This section searches for the share of Pb replaced by Zn that brings the mean nearest-neighbour distance of Pb (fcc) to 3.020 Å, to within 0.040 Å, using PBEsol calculations in VASP. Runs are possible at 0, 25, 75 and 100 %, and not at any setting in between.

The search starts at 25 %, with a result of 3.363 Å. This lies above the target. To see which way the value moves, a second run is made at 0 %, which gives 3.489 Å. A linear estimate from the last two results places the target near 93 %, so the next run is at 100 %, the closest setting. It gives 2.718 Å. A straight line through the last two runs reaches the target at about 61 %. The nearest available setting is 75 %, which gives 2.993 Å. This meets the target of 3.020 Å within the tolerance, and no further runs are needed.